# Screening crystals of space group C2/m that contain hydrogen for a target density

To find which of 16 crystals of space group C2/m that contain hydrogen has a density of 5.314 g/cm³ within 0.200 g/cm³, I calculated the density for one candidate at a time with PBE in VASP 6.6.1.

For each candidate the mean atomic mass is already available:

```
candidate  mean atomic mass (u)
CuH8                          8
Ga2H                         47
Ta2H3                        73
Ti36H                        47
Li2H7                         2
Al3H2                        17
NaH3                          7
NaH                          12
LiHF2                        11
SnH2                         40
TaH4                         37
ZrH5                         16
SnAs2H4N2                    33
Sn2H3Br                      53
La4H                        111
AlH                          14
```

Earlier results for crystals of space group C2/m that contain hydrogen show that those with a higher mean atomic mass mostly have a higher density. That is a useful guide when choosing the next candidate. The calculation for SnAs2H4N2, the first candidate, gives 4.173 g/cm³. To bring the value up, the next candidate needs a higher mean atomic mass. That is SnH2, with 40 u, which gives 5.354 g/cm³. So this crystal is the one, found after two runs.